## Minimum direct gap among crystals that contain potassium

Out of 10 crystals that contain potassium, which one has a minimum direct gap of 1.2 eV (within 0.1 eV)? To find out, we calculated the minimum direct gap for the candidates one after the other, using LDA in VASP 6.6.1. The structures we used were relaxed beforehand with a different method, PBEsol.

Here is the mean atomic mass of each candidate, which is known before the search starts.

```
candidate,structure,mean atomic mass (u)
KBe2BO3F2,R-3c,17.1
K4Br3Cl,Im-3m,53.9
KLaS2,R-3m,60.5
K2PdO2,Immm,43.3
K2BiSbTe4,C2/m,114.9
K2BrClO6,R3m,29.0
K2InAgCl6,Fm-3m,51.4
K2TaNbO6,Fm-3m,44.8
KLaZr2O6,Amm2,45.6
K3Na2Cl5,Immm,34.1
```

Our choice was guided by earlier results for crystals that contain potassium, where those with a higher mean atomic mass mostly have a smaller minimum direct gap. The first candidate is K2BrClO6, and its minimum direct gap comes out as 4.3 eV. This is too high, so next we tried a crystal with a higher mean atomic mass: KLaS2, whose mean atomic mass is 60.5 u. It gives 2.7 eV. The value is above the target, so we picked K2BiSbTe4, which has a higher mean atomic mass (114.9 u). Its result is 1.2 eV. So this is the crystal we were looking for.